Aim of this series: the biaxial strain in the (100) plane giving Sr2ZrNbO6 (I4/m) an in-plane stress of 6.817 GPa within 0.700 GPa, found from runs with PBE in Quantum ESPRESSO. Only the settings -2.4, -1.2, +1.2 and +2.4 % were available for runs.

The series began at -1.2 %, with a result of -3.753 GPa.

Result too low. Because more stretching needs more tensile stress, the search moved to +2.4 %, which returned 6.411 GPa.

The search ended here, since the result was inside the tolerance. Total: two runs.